**Screening crystals with the cubic perovskite structure for a target band gap**

Among 11 crystals with the cubic perovskite structure, one with a band gap of 1.91 eV to within 0.10 eV is sought. Candidates are calculated one after another, using HSE06 in the unnamed plane-wave code.

The mean atomic mass of each candidate is already known and is listed below.

```
candidate  mean atomic mass (u)
KBaI3                       111
CsPbI3                      144
PbTiO3                       61
KZnF3                        32
NaCaI3                       89
CsPbCl3                      89
BaZrO3                       55
RbCaF3                       37
RbMnF3                       39
CsCdF3                       60
CsSnBr3                      98
```

Earlier results show that for crystals with the cubic perovskite structure the band gap is mostly smaller when the mean atomic mass is higher. The choice of candidates follows this trend. The first calculation, for PbTiO3, gives 2.72 eV. The result is too high. The next candidate therefore has a higher mean atomic mass: NaCaI3, at 89 u, which gives 3.34 eV. The value for NaCaI3 runs counter to the rule of thumb and moves away from the target. Factors other than the mean atomic mass evidently contribute, and further candidates are examined. With the value too high, the next choice is KBaI3, whose mean atomic mass of 111 u is higher. The calculation gives 4.02 eV. Against the rule of thumb, KBaI3 lies further from the target than the previous candidate. The mean atomic mass is therefore not the only factor, and the search goes on. As the result lies above the target, CsPbI3 is chosen next for its higher mean atomic mass of 144 u. It yields 1.94 eV. With this result the target of 1.91 eV is met within the tolerance, and the search among the crystals ends here.